Progress on screening crystals that contain arsenic by effective electron mass

Among 9 crystals that contain arsenic, we are looking for an effective electron mass of 0.29 mₑ, within 0.01 mₑ, calculating one candidate after another with revPBE in FLEUR MaX-R8.1. All geometries come from an earlier relaxation with PBEsol.

Here is the band gap of every candidate, as found in earlier calculations.

| candidate | structure | band gap (eV) |
|---|---|---|
| Al4Sb3As | I-42m | 1.14 |
| BAs | zinc blende | 1.21 |
| Ca4AsPO | I4mm | 1.28 |
| SrCdAsI | Pmm2 | 1.01 |
| In6AsP5 | P3m1 | 0.45 |
| Ca4As2O | I4/mmm | 1.21 |
| Al2BAsP2 | I-4m2 | 0.71 |
| CaZn2As2 | P-3m1 | 0.58 |
| Al2AsP | R3m | 1.43 |

Previous calculations on crystals that contain arsenic show a pattern: where the band gap is larger, the effective electron mass is mostly larger as well. This steers our choice.

First up is Ca4As2O, with an effective electron mass of 0.27 mₑ. To bring the value up to the target, we chose a crystal with a larger band gap, namely Ca4AsPO at 1.28 eV. The result is 0.29 mₑ. This is the one we were looking for, found after two runs.